### Finding the pressure that gives AlTlAs2 (P4/mmm) a chosen minimum optical phonon frequency

The task here is to find the pressure that brings the minimum optical phonon frequency of AlTlAs2 (P4/mmm) to 40.51 cm⁻¹, with a tolerance of 0.60 cm⁻¹. The answer comes from calculations with PET-MAD-S 1.6 using UPET. Calculations are available only at the following settings: 0, 1.5, 3 and 4.5 GPa.

The search begins at 0 GPa, where the result is 32.54 cm⁻¹.
Since the first run already sat at one end of the range of settings and its value was too low, the remaining candidates all lie on one side of it. Of these, 1.5 GPa comes next, and it gives 36.86 cm⁻¹.
A linear estimate from the last two runs puts the target at about 2.8 GPa. The nearest setting we can use is 3 GPa, and it gives 40.47 cm⁻¹.
That is close enough to 40.51 cm⁻¹, and the search stops after three runs.

The table below lists all of these runs in the order in which they were made.

```
pressure (GPa)  min. optical phonon at Γ (cm⁻¹)
0                                         32.54
1.5                                       36.86
3                                         40.47
```